## Finding a target shear modulus among crystals of space group R3m

Calculations with SevenNet-l3i5 in SevenNet are used to identify which of 14 crystals of space group R3m has a shear modulus of 61 GPa, to within 2 GPa. They are done one candidate at a time.

Earlier calculations give the volume per atom for each candidate, as shown below.

| candidate | volume per atom (Å³) |
|---|---|
| AlCdSbSe | 30.049 |
| TiCrNi2Sb2 | 17.424 |
| GaIn4As5 | 28.503 |
| Ge2SnPb | 31.176 |
| MgRuN2 | 12.698 |
| Zr7NbC4 | 17.540 |
| TiMoC | 12.681 |
| Li3SbTe3S | 34.631 |
| B5SbAs4 | 14.706 |
| CaZrAu2Sn2 | 24.642 |
| Zr2Hf2CN2 | 14.097 |
| BaSrIN | 30.291 |
| MgZn3Se2S2 | 22.650 |
| CoPdSO | 13.244 |

For crystals of space group R3m, earlier results indicate that a larger volume per atom mostly goes with a lower shear modulus, and the choice of candidates is guided by this.

The calculation for GaIn4As5, the first candidate, yields 22 GPa. This is too low, so a crystal with a smaller volume per atom is chosen next: B5SbAs4, with a volume per atom of 14.706 Å³. It gives 60 GPa. The result for B5SbAs4, 60 GPa, is close enough to the target, and the search is complete.